## Searching crystals that contain silicon for a target band gap

This search covers 13 crystals that contain silicon. The goal is a band gap of 1.31 eV, within 0.30 eV. Each candidate is calculated in turn with mBJ in VASP. Before these calculations, all structures had been relaxed with PBEsol. For every candidate, the mean atomic mass is already available. The list follows.

| candidate | mean atomic mass (u) |
|---|---|
| Si3SnO8 (Cmmm) | 28 |
| ZrSiO4 (P2_1/c) | 31 |
| ZrSiGe2O8 (C2) | 33 |
| Si3GeAs4O2 (P1) | 49 |
| NiRuSi2 (P2_1) | 54 |
| SiSn3O8 (Cmmm) | 43 |
| HfPdSi (Pnma) | 104 |
| WSi2GeO8 (C2/m) | 37 |
| Y2Si2O7 (P2_1/m) | 31 |
| TiNi4SiO8 (F-43m) | 31 |
| ZrSiGeN4 (Cm) | 35 |
| Zn4SiGeO8 (I-4) | 35 |
| Ge2SiN4 (spinel) | 33 |

Candidates are chosen with one trend in mind. In earlier results for crystals that contain silicon, those with a higher mean atomic mass mostly show a smaller band gap.

First, ZrSiO4 is calculated. It gives 3.74 eV.

This lies above the target. Next is Si3GeAs4O2, whose mean atomic mass is higher, at 49 u. Its result is 1.32 eV.

The search is complete after two runs. This crystal meets the target.